# Pressure as a control on the density of Hg2BiCl (R3m)

Using PBE in GPAW, we look for the pressure that brings the density of Hg2BiCl (R3m) to 7.310 g/cm³, allowing a tolerance of 0.040 g/cm³. No settings other than 0, 0.5, 1 and 1.5 GPa were considered in the runs.

The search opens with a run at 0.5 GPa, which gives 7.219 g/cm³. The current value is too low, and the physics offers a clear guide here: pressure raises the density. Following this, the search turns to 1.5 GPa, where the value is 7.645 g/cm³. Since the results at 0.5 GPa and 1.5 GPa bracket the target, we try 1 GPa, which lies between them, and obtain 7.417 g/cm³. The search ends without a suitable setting. The target, 7.310 g/cm³, falls between the results for 0.5 GPa and 1 GPa, two adjacent settings, and neither lies within the tolerance. The nearer result is that of 0.5 GPa, at 7.219 g/cm³. Interpolating linearly between them suggests the target would be reached near 0.73 GPa.